**Screening crystals of space group P-3m1 by minimum direct gap**

Using PBE in GPAW, the minimum direct gap was calculated for one candidate at a time, to find which of 11 crystals of space group P-3m1 reaches 2.3 eV, within 0.2 eV. Structures were relaxed with PBEsol first, and the properties were then calculated on those fixed structures with a different method.

For each candidate the mean atomic mass is already known. It is listed here.

```
candidate    mean atomic mass (u)
ScGaCu2O4                   38.22
CaMg2Bi2                   101.33
Sc2AlN3                     26.49
Pb6SeS5                    123.54
HfSn2O6                     56.88
Cs2TiF6                     47.52
AlGa2InO6                   37.72
ScAl3O6                     22.19
K2TiF6                      26.67
Rb4VGaF12                   38.36
Rb4TiPtBr12                 85.76
```

Earlier results for crystals of space group P-3m1 show that those with a higher mean atomic mass mostly have a smaller minimum direct gap. This guides the choice of the next candidate.

First in line is Pb6SeS5. Its minimum direct gap is 0.2 eV. That is too low, so a crystal with a lower mean atomic mass comes next: Rb4TiPtBr12, with a mean atomic mass of 85.76 u. It gives 1.4 eV. A linear estimate from the last two results points to a mean atomic mass near 57.43 u. The closest remaining candidate is HfSn2O6, at 56.88 u, which yields 2.3 eV. That settles it. This crystal is the one looked for, after three runs in total.